The task is to find the pressure that puts the density of Ni4B3 (Pnma) at 7.925 g/cm³, with a tolerance of 0.010 g/cm³. We calculate with PBEsol, using VASP 6.6.1. The available settings are 0, 3, 6 and 9 GPa. There are no runs at any other setting.

We start at 0 GPa. That gives 7.769 g/cm³. The value so far is too low. Since pressure raises the density, the next setting to try is 6 GPa, on the side that this points to. It gives 7.929 g/cm³. That is within the tolerance, so the search stops here. If we interpolate between runs, the value 7.925 g/cm³ falls at about 5.85 GPa.